Which of 12 crystals of two elements has a band gap of 1.1 eV, to within 0.2 eV? The band gap is calculated with SCAN in VASP, one candidate at a time. Relaxation of the structures was done first, with r2SCAN. Known in advance for every candidate is its mean atomic mass, given here.

<table>
<tr><th>candidate</th><th>structure</th><th>mean atomic mass (u)</th></tr>
<tr><td>Ga3Fe</td><td>P4_2/mnm</td><td>66.3</td></tr>
<tr><td>CaCl2</td><td>fluorite</td><td>37.0</td></tr>
<tr><td>HfO2</td><td>P4_2/nmc</td><td>70.2</td></tr>
<tr><td>GeC</td><td>Pmma</td><td>42.3</td></tr>
<tr><td>TaO2</td><td>Pa-3</td><td>71.0</td></tr>
<tr><td>Nb5Ge3</td><td>I4/mcm</td><td>85.3</td></tr>
<tr><td>CdS</td><td>P6_3mc</td><td>72.2</td></tr>
<tr><td>I2O5</td><td>P2_1/c</td><td>47.7</td></tr>
<tr><td>Cd7Ag</td><td>Fm-3m</td><td>111.8</td></tr>
<tr><td>TiO2</td><td>Pbcn</td><td>26.6</td></tr>
<tr><td>Ge3Sn</td><td>P6_3mc</td><td>84.1</td></tr>
<tr><td>Si7Ge</td><td>Cm</td><td>33.7</td></tr>
</table>

In earlier results for crystals of two elements, the band gap was mostly smaller where the mean atomic mass was higher. This rule, limited to crystals of two elements, informs the selection. Starting with CaCl2, the result is 5.4 eV. Too high. The next candidate should have a higher mean atomic mass, so Nb5Ge3 (85.3 u) is tried. It gives 0.0 eV. A straight line through the last two results puts the target at a mean atomic mass of about 75.5 u. Of those left, CdS comes nearest (72.2 u) and gives 1.5 eV. Above the target, so the search moves to a higher mean atomic mass. Ge3Sn, with 84.1 u, gives 0.0 eV. Nothing suitable turned up in four runs. The guiding rule, applied to the results to date, places the mean atomic mass between 72.2 u and 84.1 u. No untested candidate lies in that interval. The closest value was that of CdS, at 1.5 eV.